The task is to find the strain along [001] under uniaxial stress at which LaYAl2O6 (I-42m) has a band gap of 3.89 eV, to within 0.01 eV. The calculations use optB86b-vdW in VASP 6.6.1. These calculations start from structures relaxed with PBEsol. Only the settings -4.5, -3, -1.5 and 0 % are available for runs.

At 0 %, the first calculation yields 3.71 eV.

The first result, taken at an end of the range, was too low. This leaves only one direction open. Running with −3 % gives 3.90 eV.

This meets the target of 3.89 eV within the tolerance, and the search stops.

The exact value 3.89 eV would lie at about −2.84 %, interpolating between the runs.